At which share of Sn replaced by Ge does the volume per atom of Sn3N4 (P6_3/m) reach 14.5 Å³, within 0.4 Å³? This was determined by PBEsol calculations in VASP 6.6.1. Runs can be carried out at 0, 16.7, 66.7, 83.3 and 100 % and at no other settings.

At 66.7 %, the initial calculation yields 13.7 Å³. The value is too low. To establish which way to move, a further run is made at 83.3 %, with the result 13.0 Å³. As the previous step moved away from the target, the search turns to 16.7 %, on the opposite side. The result is 15.6 Å³. The results for 16.7 % and 66.7 %, which are neighbours among the available settings, lie on opposite sides of 14.5 Å³, and neither is within the tolerance. The closest result is that of 66.7 %, namely 13.7 Å³. Drawing a straight line between the two results, the target is met at about 46 %.

The following table gives all runs described above, in the order in which they were made.

```
share replaced (%),volume per atom (Å³)
66.7,13.7
83.3,13.0
16.7,15.6
```